**Tuning the strain normal to the plane of SnO2 (rutile) by biaxial strain in the (100) plane**

Target: a strain normal to the plane of −3.551 % for SnO2 (rutile), within 0.400 %. Calculations with MACE-MPA-0 in MACE search over biaxial strain in the (100) plane. Runs can be made at -3, -1.5, +1.5 and +3 % and at no other settings.

The search starts at +1.5 % and gets −1.827 %.

So far the result is too high, and a crystal that is stretched in a plane usually gets thinner across it. The search therefore moves to +3 %: −3.600 %.

That meets the target of −3.551 % within tolerance. The search stops here, after two runs.

Between runs, interpolation places exactly −3.551 % near +2.96 %.